Using PET-OMAD-S in UPET, I searched for the biaxial strain in the (0001) plane that brings the density of GaAlN2 (P3m1) to 4.84 g/cm³, within 0.02 g/cm³. The available settings are -3, -1.5, 0, +1.5 and +3 %. No runs are possible between or beyond these values.

The first run, at 0 %, gave 4.74 g/cm³. The value so far is too low. Since stretching a crystal usually lowers its density, I moved to -3 %, which gave 4.96 g/cm³.

Following a straight line through the last two runs leads to about -1.4 %. The nearest available setting, -1.5 %, gave 4.85 g/cm³. Since this lies within the tolerance, no further runs were needed. The search took three runs in total.